Which of 11 crystals of space group P4mm that contain germanium has a transverse speed of sound of 4.921 km/s, within 0.060 km/s? The transverse speed of sound is calculated for one candidate at a time with PET-MAD-S 1.6 in UPET. For each candidate, the mean nearest-neighbour distance from earlier calculations is as follows.

| candidate | mean nearest-neighbour distance (Å) |
|---|---|
| Ta2Si3Ge | 2.665 |
| TiTaGe2 | 2.613 |
| Mo2Si3Ge | 2.577 |
| Nb2Ge2BiSb | 2.783 |
| Zr2Ge2PI | 2.733 |
| TiWGe2 | 2.665 |
| Zr2Ge2PBr | 2.739 |
| Zr2Ge2PCl | 2.702 |
| TiMoGe2 | 2.659 |
| TaWSi2Ge2 | 2.664 |
| W2Si3Ge | 2.597 |

Candidates are selected according to a trend among crystals of space group P4mm that contain germanium: earlier results show that a larger mean nearest-neighbour distance mostly goes with a lower transverse speed of sound.

TiMoGe2 is taken first and gives 3.340 km/s. To raise the result, W2Si3Ge, with a smaller mean nearest-neighbour distance of 2.597 Å, is calculated next: 3.972 km/s. Too low, so the search turns to a smaller mean nearest-neighbour distance, choosing Mo2Si3Ge (2.577 Å), which gives 4.926 km/s. This crystal meets the criterion, and the search concludes after three runs.